### Tuning the Debye temperature of HfC (rock salt) through the pressure

The question here is at which pressure the Debye temperature of HfC (rock salt) reaches 561.64 K, within 1.00 K, and we answer it with PBEsol calculations in VASP. Keep in mind, though, that runs are possible at 0, 4, 8 and 12 GPa and nowhere in between.

The first run is at 0 GPa, and it comes out at 553.33 K. An extreme setting was tried first, and its value is too low. The search therefore moves to the remaining side, starting with 4 GPa, which yields 561.87 K.

That is within the tolerance of the target, so the search stops here. For exactly 561.64 K, interpolation between the runs gives about 3.89 GPa.